Question: at which biaxial strain in the (0001) plane does the density of states near the Fermi level of BaCu4As2 (R-3m) reach 0.205 states/eV per atom, within 0.004 states/eV per atom? We answer this with r2SCAN calculations in GPAW 26.7.0. The list of possible settings is fixed: -1.6, -0.8, 0, +0.8 and +1.6 %. Runs at other settings are not possible.

The first run, at 0 %, gives 0.226 states/eV per atom. The result lies above the target. A second run at +1.6 % should show the direction. It gives 0.185 states/eV per atom. A linear estimate from the last two points puts the target near +0.82 %. We run +0.8 %, the closest setting. It gives 0.204 states/eV per atom. That is close enough to 0.205 states/eV per atom. We stop after three runs.